The question is at which thickness of a film with (110) faces the band gap of BaS (rock salt) reaches 1.524 eV, within 0.050 eV. Calculations with LDA in VASP answer it. Runs are available only at 4.4, 8.9, 13.3 and 17.8 Å.

At 8.9 Å, the first run gives 1.927 eV. The result is too high. To learn the direction, a second run is made at 4.4 Å. It gives 2.443 eV.

The direction was wrong. At 17.8 Å, on the other side, the result is 1.499 eV. The search finished after three runs. The last result is within the tolerance.